For AlAs (rock salt) I looked for the share of As replaced by P that gives a lattice parameter a of 5.2497 Å, accepting a deviation of up to 0.0100 Å. The calculations were done with PBEsol in VASP 6.6.1. The settings open to me are 0, 25, 50, 75 and 100 %. Nothing in between can be run.

A first calculation at 25 % yields 5.2004 Å. The value is below the target. With only one point I cannot tell which way to move, so I ran a second calculation at 0 %, which gives 5.2542 Å. The result is within tolerance of the target, so no further runs are needed. Total: two runs.